It is asked which of 11 crystals of space group P3m1 has an effective hole mass of 0.49 mₑ, within 0.07 mₑ. The effective hole mass is calculated with LDA in SIESTA for one candidate at a time. The structures used here had previously been relaxed with PBE.

The table below lists the minimum direct gap of the candidates, as obtained in earlier calculations.

```
candidate	minimum direct gap (eV)
Al2GaN3	3.1
Ga3As2P	0.4
RbLiS2	0.9
AlGaInP3	0.9
MgZnCd2O4	0.3
KLiS2	1.0
HfSi2C3	1.1
Al6Sb2As3P	0.3
CsLiS2	1.0
AlGaInN3	0.8
Mg8Te3Se4S	1.4
```

For crystals of space group P3m1, a larger minimum direct gap has mostly been found to go with a larger effective hole mass in earlier results, and the choice of the next candidate is guided accordingly.

For the first candidate, MgZnCd2O4, the calculation gives 0.29 mₑ. This result is too low, so a crystal with a larger minimum direct gap is taken next: Ga3As2P, with a minimum direct gap of 0.4 eV. It gives 0.08 mₑ. For Ga3As2P, the result departs from the target instead of approaching it. The minimum direct gap therefore cannot be the sole guide, and the search goes on. Since the value falls short of the target, a candidate with a larger minimum direct gap is chosen, namely AlGaInN3 (0.8 eV). The calculation yields 0.53 mₑ. Since this value lies within the tolerance, the crystal is identified as the one that was sought, three runs having been made in all.